## Finding a crystal with a chosen maximum atomic spin moment among crystals of space group Pmmm

Among 8 crystals of space group Pmmm, we seek one whose maximum atomic spin moment equals 1.830 μB within 0.080 μB, evaluating the candidates one after another with LDA in Quantum ESPRESSO 7.5. The calculations start from structures that had already been relaxed with PBE. The candidates and their densities of states near the Fermi level, known from earlier calculations, are listed below.

```
candidate,DOS within 0.2 eV of the Fermi level (states/eV per atom)
Fe2CoAu,0.83
Co2NiPt,1.18
Ni3Pt,1.68
Co2NiPd,1.23
Ni3Pd,1.77
MnZnNi2,0.47
ZnFeNi2,0.72
AlCo2Ni,1.31
```

Previous results for crystals of space group Pmmm suggest that their maximum atomic spin moment mostly falls as the density of states near the Fermi level rises, being smaller where the density of states near the Fermi level is higher. This relation guided which candidates were tried.

The first calculation, for Ni3Pd, yields 0.758 μB. To raise the result, we choose a crystal with a lower density of states near the Fermi level, Co2NiPd at 1.23 states/eV per atom, which gives 1.861 μB. This is the crystal that was sought, and the search ends here.